The task was to find the strain along [001] under uniaxial stress at which the minimum direct gap of Mg2SiSnN4 (I-4) reached 2.51 eV, within 0.01 eV. This was determined with PBEsol calculations in CP2K. Only the settings -2, -1, 0, +1 and +2 % were available for runs.

The first run, at -1 %, gave 2.59 eV. The first value was above the target. A probe at -2 % was made next and yielded 2.61 eV. A straight line through the last two runs reached the target at about +3.0 %. The nearest available setting was +2 %, which gave 2.50 eV. The result met the target of 2.51 eV within the tolerance, so no further runs were made.

The runs described above are listed below in the order in which they were carried out.

| strain (%) | minimum direct gap (eV) |
|---|---|
| -1 | 2.59 |
| -2 | 2.61 |
| 2 | 2.50 |